## CoBC (P-6m2): setting the Fermi velocity through the choice of pressure

The aim was a Fermi velocity of 1.90 ×10⁵ m/s for CoBC (P-6m2), to within 0.01 ×10⁵ m/s, by adjusting the pressure. The calculations used WC in FLEUR. The crystal structures had been relaxed with PBE before these calculations. Runs are possible at 0, 1.5, 3 and 6 GPa and at no other settings.

At 6 GPa, the calculation gives 1.99 ×10⁵ m/s. Since the starting point was an extreme setting and the result was too high, the search can only move in one direction. The next candidate is 3 GPa, and it yields 1.95 ×10⁵ m/s. Drawing a straight line through the two most recent points puts the target near −0.8 GPa, so the next run is at 0 GPa, the closest setting available, and it yields 1.90 ×10⁵ m/s. That is close enough to the target of 1.90 ×10⁵ m/s, and the search concludes after three runs.

The table that follows lists each of the runs described above, in the order in which they were carried out.

```
pressure (GPa)  mean Fermi velocity (×10⁵ m/s)
6                                         1.99
3                                         1.95
0                                         1.90
```